This search targets a minimum direct gap of 2.18 eV, within 0.01 eV, for MgSn5O6 (P4mm). The variable is the biaxial strain in the (001) plane, and HSE06@PBE calculations in GPAW 26.7.0 supply each value. A prior relaxation with PBE+D3(BJ) supplies the crystal structures for these calculations. Runs are available at -1.2, 0, +1.2 and +2.4 % and at no other settings.

The search starts at 0 %, where the result is 2.13 eV. This is too low, and a single run does not show which way to go, so a second run follows at +2.4 %. It gives 2.24 eV.

From the last two runs, a linear estimate gives about +1.1 %. The nearest setting we can use is +1.2 %, which yields 2.18 eV. This is within the tolerance of the target value, so the search ends.

The next table sets out each of these runs in the order in which they were performed.

\begin{tabular}{lr}
\hline
strain (\%) & minimum direct gap (eV) \\
\hline
0 & 2.13 \\
2.4 & 2.24 \\
1.2 & 2.18 \\
\hline
\end{tabular}